The task is to find a crystal with an ionisation energy of 6.629 eV, within 0.100 eV, among 14 films with (010) faces that contain oxygen. Each candidate is calculated separately with PBEsol in Quantum ESPRESSO.

Previous calculations supply the mean nearest-neighbour distance for all candidates. They are listed below.

```
candidate       crystal structure                    film  mean nearest-neighbour distance (Å)
TiO2(010)                    Pbca                   9.2 Å                                 1.84
Ba2LaTaO6(010)               C2/m                  12.1 Å                                 2.15
CsO(010)                     Immm                   6.4 Å                                 2.15
LaYSc2O6(010)                  Cm                   5.2 Å                                 2.03
AgBiO2(010)                  C2/m                   8.8 Å                                 2.06
Bi2O3(010)                 P2_1/c                   8.1 Å                                 2.13
HfSiO4(010)                  Cmmm                  13.0 Å                                 1.85
SiSnSeO3(010)                   –  9 Å, Se at the surface                                 1.88
SiGeN2O(010)                   Cc                   8.5 Å                                 1.69
SiO2(010)                  Pna2_1                  14.1 Å                                 1.60
KClO3(010)                 P2_1/m                   8.4 Å                                 1.74
Sc2HfGeO7(010)                 Cm                   8.8 Å                                 1.88
MgSnO2(010)                P2_1/m                   7.0 Å                                 2.02
La3YO6(010)                    Cm                   3.9 Å                                 2.22
```

Among films with (010) faces that contain oxygen, a larger mean nearest-neighbour distance has in earlier results mostly gone together with a lower ionisation energy. The search draws on this tendency.

The first candidate is MgSnO2(010). Its ionisation energy comes out as 4.634 eV. The value lies below the target. A smaller mean nearest-neighbour distance is called for, and KClO3(010), at 1.74 Å, gives 6.637 eV. This lies within the tolerance. This crystal is the one that was sought.